Which of the crystals of space group I4/mmm has the wanted density

We want a crystal with a density of 6.77 g/cm³, to within 0.20 g/cm³, from a list of 14 crystals of space group I4/mmm. The calculations, with LDA in VASP, go one candidate at a time.

We already know the mean atomic mass of all candidates. The table lists it.

<table>
<tr><th>candidate</th><th>mean atomic mass (u)</th></tr>
<tr><td>Sr2LiLaTi4O12</td><td>35.23</td></tr>
<tr><td>NbMo2</td><td>94.94</td></tr>
<tr><td>Ti3Nb2N5</td><td>39.94</td></tr>
<tr><td>LaNi2Ge2</td><td>80.31</td></tr>
<tr><td>KAg2BN2</td><td>48.94</td></tr>
<tr><td>Mo4N3</td><td>60.83</td></tr>
<tr><td>ZrCr4N5</td><td>36.92</td></tr>
<tr><td>Fe3Co4Pt</td><td>74.79</td></tr>
<tr><td>TiPb2O4</td><td>75.18</td></tr>
<tr><td>Zn2AlCu5</td><td>59.43</td></tr>
<tr><td>KZn2Al2</td><td>44.76</td></tr>
<tr><td>Ir2Si2Ge</td><td>102.65</td></tr>
<tr><td>AlNi2</td><td>48.12</td></tr>
<tr><td>Sn4Pb4TeSe3S4</td><td>112.27</td></tr>
</table>

Earlier results for crystals of space group I4/mmm show that those with a higher mean atomic mass mostly have a higher density as well. This trend guides the choice among the candidates.

Starting with Ir2Si2Ge, we find a density of 10.87 g/cm³.

This is too high, so the next candidate should have a lower mean atomic mass: Zn2AlCu5, with 59.43 u. It gives 8.39 g/cm³.

The last result lies above the target, which calls for a lower mean atomic mass. The candidate Ti3Nb2N5, at 39.94 u, yields 6.88 g/cm³.

The value now falls within the accepted range around the target, so this is the crystal the search was after.